## Looking for the right electron affinity among films with (110) faces

We are looking for a crystal with an electron affinity of 5.10 eV, within 0.08 eV, among 9 films with (110) faces. The electron affinity of each candidate is calculated with WC in GPAW, one by one. The crystal structures were relaxed beforehand with PBE, a different method from the one used for these values.

Previous calculations provide a starting point: the band gap of each candidate, shown here.

| candidate | crystal structure | film | band gap (eV) |
|---|---|---|---|
| PbS(110) | rock salt | 4.2 Å | 1.745 |
| CdSe(110) | zinc blende | 11.0 Å | 1.170 |
| BP(110) | zinc blende | 11.3 Å | 0.238 |
| GaN(110) | zinc blende | 8.0 Å | 1.445 |
| Ga3B2N5(110) | – | 8 Å, B at the surface | 1.013 |
| CaSO4(110) | F-43m | 9.1 Å | 4.197 |
| ZnSe2(110) | Pa-3 | 4.5 Å | 0.991 |
| SiO2(110) | C222_1 | 13.2 Å | 1.630 |
| InSb(110) | zinc blende | 14.1 Å | 0.378 |

Among films with (110) faces, a larger band gap has mostly gone together with a smaller electron affinity in earlier results. That helps decide which candidate to try. First up is InSb(110), and its electron affinity is 4.17 eV. The value lies below the target. A crystal with a smaller band gap should help, so BP(110) (0.238 eV) is next, giving 5.15 eV. That matches the target of 5.10 eV, so this crystal is the one the search was after.